This protocol describes a search for the share of N replaced by As at which the bulk modulus of AlN (wurtzite) equals 89 GPa within 5 GPa. All runs use r2SCAN in VASP 6.6.1. Each run must use one of the settings 0, 16.7, 66.7, 83.3 and 100 %. Other settings are not available.

At 0 %, the first calculation gives 212 GPa. Because the opening run was made at an extreme setting and already gave a value that is too high, the search can only move in one direction. We continue with 66.7 %, which yields 107 GPa. A straight line through the last two runs reaches the target at about 78 %. The nearest available setting is 83.3 %, which gives 89 GPa. Since this value is within the tolerance, we stop here, after three runs.

The following table summarises the runs in the sequence in which they were performed.

```
share replaced (%)  bulk modulus (GPa)
0                                  212
66.7                               107
83.3                                89
```